Target: a Debye temperature of 530 K, within 10 K, among 13 crystals that contain oxygen. Each candidate is calculated in turn with SevenNet-l3i5 in SevenNet.

Earlier calculations give the mean nearest-neighbour distance of each candidate, listed below.

| candidate | structure | mean nearest-neighbour distance (Å) |
|---|---|---|
| ThTeO | P4/nmm | 2.72 |
| Na4SiGeS5O | Cm | 2.24 |
| KScSn2O6 | Amm2 | 2.11 |
| ScTaPb2O6 | Amm2 | 2.06 |
| Sc2ZnO4 | R3m | 2.03 |
| Mg2ZnCd3O6 | P2/m | 2.12 |
| NbSbO5 | Cc | 1.94 |
| ScAlGaInO6 | Cm | 1.88 |
| Al4CdSnO8 | C2/m | 1.92 |
| Ba2TiWO6 | P4/mmm | 2.19 |
| La4Se3SO4 | Cm | 2.38 |
| KNaTaNbO6 | R3 | 2.09 |
| YTaO4 | Cmc2_1 | 2.02 |

In crystals that contain oxygen, earlier results link a larger mean nearest-neighbour distance mostly to a lower Debye temperature. This trend guides which candidate comes next.

The Debye temperature of La4Se3SO4, the first candidate, comes out as 284 K. The value is below the target. A candidate with a smaller mean nearest-neighbour distance, Al4CdSnO8 at 1.92 Å, gives 503 K. To raise the result, ScAlGaInO6 is chosen for its smaller mean nearest-neighbour distance of 1.88 Å. It gives 523 K. The result meets the target of 530 K within tolerance, and the search ends with this crystal after three runs.